## Screening crystals that contain silicon for a target density

The question here is which of 12 crystals that contain silicon has a density of 6.94 g/cm³, within 0.20 g/cm³, where the density is calculated with MACE-MPA-0 in MACE 0.3.16 one candidate at a time.

Each candidate's mean atomic mass is known in advance, as shown in the following table.

```
candidate          mean atomic mass (u)
CoNi7Si4 (P-3m1)                   48.5
Ca2SiO4 (Pnma)                     24.6
TiSiO4 (Cmmm)                      23.3
CoNi6PtSi4 (Pm)                    59.9
Nb2SiC (Pmmn)                      56.5
HfTi2TaSi4 (Pmmm)                  70.9
Zn3Si2GeP6 (C2)                    42.6
Zr2HfSiO8 (I-4)                    43.1
HgSiAsN (P3m1)                     79.4
PdIrRuSi6 (P3m1)                   63.1
Ti3Co3Si2Ge (P-6)                  49.9
ZnSiO3 (C2/m)                      28.3
```

Since earlier results for crystals that contain silicon show that those with a higher mean atomic mass mostly have a higher density, we let the mean atomic mass guide which candidate comes next. A first calculation for Zn3Si2GeP6 gives a density of 3.54 g/cm³. Because the result is too low, we choose HgSiAsN next, whose mean atomic mass of 79.4 u is higher. Its value is 6.85 g/cm³. This crystal meets the tolerance, and the search closes after two runs.